The task is to find, among 11 films with (110) faces, one with an electron affinity of 2.5 eV to within 0.1 eV. I run r2SCAN in VASP 6.6.1 for one candidate after another. The geometries come from a prior relaxation carried out with PBEsol.

Earlier calculations provide the band gap for all candidates, as follows.

\begin{tabular}{lrrr}
\hline
candidate & crystal structure & film & band gap (eV) \\
\hline
MgS(110) & rock salt & 20.1 Å & 2.335 \\
Si2N2O(110) & Cmc2\_1 & 9.4 Å & 4.217 \\
Li3Al3Br2F10(110) & – & 9 Å, Br at the surface & 5.280 \\
YbH2(110) & Pnma & 8.9 Å & 3.480 \\
Sc2GaN3(110) & I4/mmm & 8.8 Å & 1.498 \\
AlSb(110) & zinc blende & 19.6 Å & 0.844 \\
CdGeP2(110) & I-42d & 4.0 Å & 1.463 \\
SrO(110) & rock salt & 7.2 Å & 2.316 \\
GaBi(110) & zinc blende & 9.0 Å & 0.217 \\
MgO(110) & rock salt & 11.9 Å & 2.667 \\
BP(110) & zinc blende & 9.6 Å & 0.752 \\
\hline
\end{tabular}

In earlier results for films with (110) faces, the electron affinity mostly went down when the band gap went up. This guides the search.

First I calculate Si2N2O(110) and get 2.7 eV. Above the target. A crystal with a larger band gap comes next, Li3Al3Br2F10(110) with 5.280 eV, giving 2.4 eV. So the answer is Li3Al3Br2F10(110), with 2.4 eV, reached after two runs.